Using MACE-MPA-0 in MACE 0.3.16, we look for the pressure at which Fe2Ni3Pt3 (Cmmm) has a mean nearest-neighbour distance of 2.5741 Å, give or take 0.0030 Å. In this workflow the setting can take the values 0, 5, 10, 15 and 20 GPa and nothing in between.

The first run, at 20 GPa, gives 2.5445 Å. The next run uses 15 GPa. It was chosen because the value so far is too low and because pressure usually brings the atoms closer together. The result is 2.5577 Å. A linear estimate based on the last two runs points to about 8.8 GPa. At 10 GPa, the closest setting available, we obtain 2.5724 Å. That is close enough to 2.5741 Å to fall within the tolerance, and the search stops after three runs.